Which of 8 crystals with the antifluorite structure has a minimum direct gap of 4.2 eV, within 0.1 eV? We calculate the minimum direct gap with PBEsol+SOC in FLEUR, one candidate at a time. For the structure relaxation, PBEsol was used, which is not the method behind the values shown here. The following table shows the known mean atomic mass of each candidate.

```
candidate  mean atomic mass (u)
Li2O                         10
Li2Te                        47
Na2O                         21
Li2S                         15
K2Pt                         91
Na2S                         26
Na2Se                        42
Na2Te                        58
```

In earlier results for crystals with the antifluorite structure, the mean atomic mass and the minimum direct gap mostly move in opposite directions, so a higher mean atomic mass points to a smaller minimum direct gap. This guides the choice.

A first calculation for Na2O gives 2.0 eV.

The value lies below the target. We therefore choose a crystal with a lower mean atomic mass, namely Li2O (10 u), which gives 5.3 eV.

Drawing a straight line through the previous two points, the target should be near a mean atomic mass of 14 u. The nearest remaining candidate is Li2S, at 15 u, which gives 4.2 eV.

This result meets the tolerance, so this crystal is the one we wanted.